This search looked for the biaxial strain in the (0001) plane that gave LiInTe2 (P3m1) a maximum zone-centre phonon frequency without LO shift of 317 cm⁻¹, within 1 cm⁻¹. The maximum zone-centre phonon frequency without LO shift was calculated with PW91, using VASP. We were able to run the calculations at 0, +0.75, +1.5 and +2.25 % and at no other settings.

At 0 %, the first calculation gave 335 cm⁻¹. Since the first run had been at the end of the available settings and its value was too high, the remaining candidates all lay on one side. Running +0.75 % next gave 326 cm⁻¹. A linear estimate from the last two runs put the target at about +1.50 %. The closest setting available was +1.5 %, and the run there gave 317 cm⁻¹. This was within the tolerance of the target, so the search ended.